Calculations with PBE in VASP were used to find the biaxial strain in the (010) plane that brought the strain normal to the plane of In3Ag3SnSb (Pm) to −1.66 %, within 0.30 %. Only the settings -2.4, -1.2, +1.2 and +2.4 % were available for runs.

Run 1 was made at −2.4 % and gave 3.57 %. So far the result was too high. It is known that a crystal that is stretched in a plane usually gets thinner across it. On that basis +1.2 % was chosen next. It gave −1.63 %. That met the target within the tolerance. The search was closed after two runs.